Finding the pressure at which TaVSe5 (I4mm) reaches a target density

The density of TaVSe5 (I4mm) should come to 4.186 g/cm³, within 0.020 g/cm³. Calculations in GPAW with PBEsol show at which pressure this happens. Runs are possible only at 0, 1, 2, 3 and 4 GPa.

The first try uses 0 GPa and yields 4.103 g/cm³. Because pressure raises the density, a value that is too low calls for a step toward 1 GPa. That run yields 4.194 g/cm³. That is within the tolerance. The search ends after two runs.